Calculations (PET-OMAD-S, UPET) are used to find at which biaxial strain in the (001) plane the in-plane stress of PtRu (P4/mmm) equals -8.48 GPa, to within 0.80 GPa. The available settings are limited to -1.6, -0.8, +0.8 and +1.6 %.

A first run at -0.8 % gives -4.03 GPa. Because more stretching needs more tensile stress, and the value obtained so far is too high, the search was moved to -1.6 %. This run gave -8.55 GPa. This is within the tolerance, and the search ends. For exactly -8.48 GPa, interpolation between runs gives about -1.588 %.